This search looked for the pressure that brought the lattice parameter c of Ge5Sn (P3m1) to 9.97 Å, within 0.01 Å, using GFN1-xTB calculations in tblite. Runs were possible only at 0, 1.5, 3 and 6 GPa.

The search began at 0 GPa, which gave 10.18 Å. The last value was too high. The next setting, 1.5 GPa, was taken from the side indicated by the fact that pressure usually shortens the lattice parameters, and the run gave 10.12 Å. From the last two runs, a linear estimate placed the target near 5.2 GPa. The closest setting that could be used was 6 GPa, where the value was 9.97 Å. That value was close enough to 9.97 Å, and the search stopped there, having taken three runs.

All runs described above are listed below in the order in which they were carried out.

| pressure (GPa) | c (Å) |
|---|---|
| 0 | 10.18 |
| 1.5 | 10.12 |
| 6 | 9.97 |